The goal is a mean nearest-neighbour distance of 2.0009 Å, within 0.0007 Å, for Cd2Os2O7 (Fd-3m), and the setting we vary is the strain along [111] under uniaxial stress. All runs use PBEsol in VASP. Only the settings -3, -2, -1 and 0 % are available for runs, so the search is limited to these.

The first run, at 0 %, gives 2.0061 Å. Our current value is too high. Physics points the way here: stretching a crystal usually moves its atoms apart. Following that, we moved to -1 % and obtained 2.0008 Å.

This meets the tolerance, and the search is finished. Between the runs, the value of 2.0009 Å would be hit exactly at around -0.98 %.